## Screening crystals that contain oxygen by density

The task is to find, among 11 crystals that contain oxygen, one with a density of 7.799 g/cm³, to within 0.200 g/cm³. Each candidate needs its own MACE-MPA-0 calculation in MACE. The table gives the mean atomic mass, already known, for every candidate.

| candidate | structure | mean atomic mass (u) |
|---|---|---|
| NbCrS2O2 | Cmmm | 40 |
| Bi2Te2O | P4/nmm | 138 |
| Au2SbAsO8 | C2 | 60 |
| ZrTi2Pb3O9 | P4/mmm | 64 |
| KLi2CuO2 | I4mm | 25 |
| Be3PbO4 | P-62c | 37 |
| Bi2TeO6 | Cmce | 71 |
| Ga2SeO2 | I4/mmm | 50 |
| Ca3HfMoO7 | I4mm | 42 |
| ZrSnPb2O6 | Fm-3m | 72 |
| LiAg3O2 | R-3m | 60 |

Among crystals that contain oxygen, those with a higher mean atomic mass mostly have a higher density in earlier results, and this guides our choice.

1. First you compute Be3PbO4 and get 5.771 g/cm³.
2. The value is too low. Next is ZrSnPb2O6, whose mean atomic mass of 72 u is higher, and the result is 8.294 g/cm³.
3. A linear estimate from the last two results points to a mean atomic mass near 65 u. The closest remaining candidate is ZrTi2Pb3O9 (64 u), which yields 7.871 g/cm³.

The value is close enough to 7.799 g/cm³, so this crystal is the answer.